# A search for a target energy above the undeformed crystal of AlN (wurtzite) by adjusting the isotropic strain

Using LDA in the unnamed code, we search for the isotropic strain that gives AlN (wurtzite) an energy above the undeformed crystal of 58 meV/atom, within 2 meV/atom. The choice is limited to -3, -2.4, -1.8 and −1.2 %, because runs were possible only at these settings.

We start at −2.4 %, which gives 37 meV/atom. Up to this point the value was too low. It is known that the energy rises as the crystal is deformed further, so the search moved to −3 % and obtained 59 meV/atom. The difference from the target is within the tolerance, and the search was complete after two runs.